For ZnS (zinc blende), which strain along [111] under uniaxial stress gives a volume per atom of 18.987 Å³, within 0.010 Å³? We answer this with calculations in UPET 0.3.1, using PET-OMAD-S. Only the settings -2.4, -1.6, -0.8 and 0 % are available for calculation.

Starting at -0.8 %, we obtain 19.145 Å³. So far the result is too high. Given that stretching a crystal usually gives it more volume, the setting on the side indicated is -2.4 %, and it yields 18.986 Å³. The value lies inside the tolerance, so the search finishes with two runs.